To find the share of P replaced by N at which the volume per atom of GaP (wurtzite) comes to 12.97 Å³ within 0.50 Å³, we ran PBE calculations in VASP. Calculations could be set up at 0, 16.7, 66.7, 83.3 and 100 % and at no other settings.

We started at 100 %, which gave 11.76 Å³. After the first run at the end of the range gave too low a value, the only settings left were on one side of it. We ran 83.3 % next. The result was 13.03 Å³.

The value was within the tolerance, so we stopped after two runs. Between the runs, interpolation placed exactly 12.97 Å³ at about 84.1 %.